The question is which pressure brings the lattice parameter a of CdPbSe2 (P4mm) to 5.14 Å, within 0.01 Å. Calculations with r2SCAN+rVV10 in the unnamed code answer it. Runs are possible only at 0, 1, 2 and 4 GPa.

The first run, at 0 GPa, gives 5.27 Å. The value so far is too high. It is known that pressure usually shortens the lattice parameters. This points to 2 GPa. The run there gave 5.20 Å. A straight line through the last two results points to roughly 3.7 GPa. The next run uses 4 GPa, the nearest setting. It yields 5.14 Å. This is close enough to 5.14 Å. The search is complete.